The aim is to identify which of 11 crystals that contain aluminium has a band gap of 1.190 eV, within 0.090 eV. The band gap is calculated for one candidate at a time, using PBEsol in the unnamed plane-wave code.

The mean nearest-neighbour distance of each candidate is known from earlier calculations and is listed below.

```
candidate             mean nearest-neighbour distance (Å)
TaAlMoC (P6_3mc)                                     2.28
AlAg2 (I4/mmm)                                       2.71
SrAl2Si2 (P-3m1)                                     2.64
ScAlGa4In2O12 (P1)                                   1.92
NbAl2W5 (P-4m2)                                      2.56
AlGa4InAs2P4 (Cm)                                    2.39
AlGa3InBP6 (P1)                                      2.21
ScAl2B2N5 (R3m)                                      1.72
Sc3Al3GaIn4BN12 (P3)                                 1.91
AlGa3P4 (R3m)                                        2.36
Al4Ga4As5P3 (Pm)                                     2.40
```

The selection of candidates is guided by earlier results for crystals that contain aluminium, in which a larger mean nearest-neighbour distance mostly goes with a smaller band gap.

Starting with AlGa3P4, the result obtained is 1.446 eV. As the result is too high, a candidate with a larger mean nearest-neighbour distance is taken next. For Al4Ga4As5P3 (2.40 Å), the calculation gives 1.017 eV. This is too low, so a crystal with a smaller mean nearest-neighbour distance is chosen next: AlGa4InAs2P4, with a mean nearest-neighbour distance of 2.39 Å. It gives 1.188 eV. This is the crystal that was sought, and the search concludes here.